# A screen of crystals of space group Pm-3m that contain sulfur for a chosen lattice parameter a

Which of 10 crystals of space group Pm-3m that contain sulfur has a lattice parameter a of 5.2206 Å, within 0.0400 Å? Candidates were calculated one after another with r2SCAN in the unnamed plane-wave code.

The table below lists the known mean atomic mass of each candidate.

| candidate | mean atomic mass (u) |
|---|---|
| Sr4Te3S | 95.7 |
| Zr4Se3S | 79.2 |
| Cd4S3O | 70.2 |
| LuSc3S4 | 54.8 |
| Li8SO3 | 11.3 |
| Sr4TeS3 | 71.8 |
| Sc4Se3S | 56.1 |
| Ca3GeS | 45.0 |
| La4SeS3 | 91.3 |
| Hg3SI | 152.1 |

For crystals of space group Pm-3m that contain sulfur, earlier results indicate that the lattice parameter a is mostly larger where the mean atomic mass is higher. This served as a guide in the search.

The first candidate, Zr4Se3S, gives a lattice parameter a of 5.4164 Å. Next, Sr4TeS3 was chosen for its lower mean atomic mass of 71.8 u, since the previous value was too high. It yields 6.2386 Å. The result for Sr4TeS3 moved away from the target, contrary to the rule of thumb, so the mean atomic mass is evidently not the only factor. The search continues. With the value above the target, we turned to Li8SO3, whose mean atomic mass is lower at 11.3 u, giving 4.8899 Å. The result falls short of the target. Moving to a higher mean atomic mass, we calculated Ca3GeS (45.0 u) and obtained 5.2317 Å. Since its value matches the target of 5.2206 Å within the tolerance, this crystal is the one that was looked for.